For W2SeS3 (P3m1), the biaxial strain in the (0001) plane giving a minimum direct gap of 1.63 eV, with a tolerance of 0.03 eV, was searched for. The calculations were carried out at the LDA level using FLEUR MaX-R8.1. All structures had been relaxed previously, using PBE+D3(BJ). For this search, computations are limited to the settings -2.4, -1.2, 0, +1.2 and +2.4 %.

The first run, at 0 %, gave 1.43 eV. With the value below the target and only one run available, a second point was required. At +2.4 %, 1.12 eV was obtained. According to a straight line through the last two runs, the target lies at about −1.5 %. The closest setting available, −1.2 %, gave 1.61 eV. The target of 1.63 eV is thus met within the tolerance, and the search is ended after three runs.